# Search over biaxial strain in the (001) plane for a set density of Ti2CN (P4/mmm)

The question is which biaxial strain in the (001) plane brings the density of Ti2CN (P4/mmm) to 5.197 g/cm³, within 0.010 g/cm³. Calculations with PBEsol in VASP 6.6.1 answer it. The available settings are 0, +1, +2 and +3 %. No others can be run.

First setting: 0 %. Result: 5.275 g/cm³. So far the result is too high. Since stretching a crystal usually lowers its density, the next setting is +2 %. It gave 5.111 g/cm³. A straight line through the last two results points to roughly +1.0 %. The next run uses +1 %, the nearest setting. It yields 5.192 g/cm³. This meets the target of 5.197 g/cm³ within the tolerance. The search stops after three runs.